Calculations with PBE in Quantum ESPRESSO determine the pressure at which NbSiC2 (P6_3mc) has a mean nearest-neighbour distance of 1.940 Å, to within 0.002 Å. Runs are available only at 0, 4, 8, 12 and 16 GPa.

First run, at 0 GPa: 1.966 Å. Current result: too high. Because pressure usually brings the atoms closer together, the search moves to 4 GPa. Result: 1.952 Å. The last two runs, joined by a straight line, put the target near 7.4 GPa. The run at 8 GPa, the closest setting available, gives 1.939 Å. The result lies within tolerance. Total: three runs.

Runs, in order of execution:

| pressure (GPa) | mean nearest-neighbour distance (Å) |
|---|---|
| 0 | 1.966 |
| 4 | 1.952 |
| 8 | 1.939 |